Which of 11 films with (110) faces has a surface energy of 1.3 J/m², within 0.1 J/m²? The surface energy is calculated with PET-MAD-S 1.6 in UPET 0.3.1, one candidate at a time.

For each candidate, the mean nearest-neighbour distance is known from earlier calculations. The table shows these values.

\begin{tabular}{lrrr}
\hline
candidate & crystal structure & film & mean nearest-neighbour distance (Å) \\
\hline
HgSe(110) & zinc blende & 4.4 Å & 2.586 \\
AgSn2(110) & I4/mmm & 9.1 Å & 2.891 \\
W(110) & bcc & 13.5 Å & 2.696 \\
TaC(110) & rock salt & 4.7 Å & 2.185 \\
MgIn(110) & P4/mmm & 18.3 Å & 3.141 \\
Li2GaPt(110) & F-43m & 8.5 Å & 2.528 \\
LaPt2Si2(110) & P4/nmm & 4.3 Å & 2.521 \\
TiVSi2Ge2(110) & F222 & 6.3 Å & 2.440 \\
Ba2AgSb(110) & Heusler & 11.8 Å & 3.526 \\
MgCuBi(110) & half-Heusler & 9.0 Å & 2.668 \\
HfTiCN(110) & P4/mmm & 4.4 Å & 2.138 \\
\hline
\end{tabular}

For films with (110) faces, mean nearest-neighbour distance and surface energy mostly move in opposite directions in earlier results. A larger mean nearest-neighbour distance thus points to a lower surface energy. This rule is limited to films with (110) faces.

The search begins with HgSe(110). The result is 0.2 J/m². The result is below the target, so we pick a crystal with a smaller mean nearest-neighbour distance. This is TaC(110), with 2.185 Å. It yields 3.8 J/m². By a linear estimate, the target corresponds to a mean nearest-neighbour distance of about 2.463 Å. Among those left, TiVSi2Ge2(110) (2.440 Å) is closest. The calculation gives 1.7 J/m². A straight line through the two latest results hits the target at a mean nearest-neighbour distance of roughly 2.489 Å. The best match left is LaPt2Si2(110) with 2.521 Å. Its value is 1.3 J/m². This crystal is the one we were looking for. The search ends after four runs.